## Screening crystals of four elements by density

We look for a crystal among 11 crystals of four elements whose density is 10.09 g/cm³, within 0.20 g/cm³. The density is calculated with PET-OMAD-S, using UPET 0.3.1, for one candidate after the other. We already have the mean atomic mass for all candidates, as listed below.

| candidate | structure | mean atomic mass (u) |
|---|---|---|
| Rb2TaNbO6 | P4/mmm | 54 |
| GaIn4BAs6 | Cm | 82 |
| Ti2TaC2N | P-3m1 | 52 |
| Cu3Au3Sn5Bi | P3m1 | 132 |
| Cd4TeSeS2 | I-42m | 90 |
| LiCuRhBi | F-43m | 96 |
| ZrTi2Ta2Si5 | R3m | 69 |
| KLiMgTe2 | I-4m2 | 65 |
| YSc2Ga2N5 | I-4m2 | 39 |
| CaHfAl2O6 | R32 | 37 |
| Mg2HgC3N6 | C2/m | 31 |

We can narrow the search with a trend seen in earlier results for crystals of four elements: those with a higher mean atomic mass mostly also have a higher density.

The first candidate is ZrTi2Ta2Si5, with a density of 6.84 g/cm³.

Since the result is below the target, we look for a higher mean atomic mass. Cu3Au3Sn5Bi, at 132 u, gives 10.55 g/cm³.

That is too high. Moving to a lower mean atomic mass, we take LiCuRhBi, whose mean atomic mass is 96 u. Its result is 10.15 g/cm³.

That is close enough to 10.09 g/cm³, and the search among the crystals is complete.